Finding the biaxial strain in the (100) plane that gives HfSnSe2S2 (P2/m) a wanted density

At which biaxial strain in the (100) plane does the density of HfSnSe2S2 (P2/m) reach 5.89 g/cm³, within 0.02 g/cm³? We answer this with PET-OMat-S+D3(BJ) calculations in UPET. Keep in mind that runs can be done at -1.5, 0, +1.5 and +3 % and nowhere in between.

We start at 0 % and get 6.05 g/cm³. Because stretching a crystal usually lowers its density, a value that is too high points to +3 %. That run gives 5.89 g/cm³. That is close enough to the target of 5.89 g/cm³, and we are done after two runs.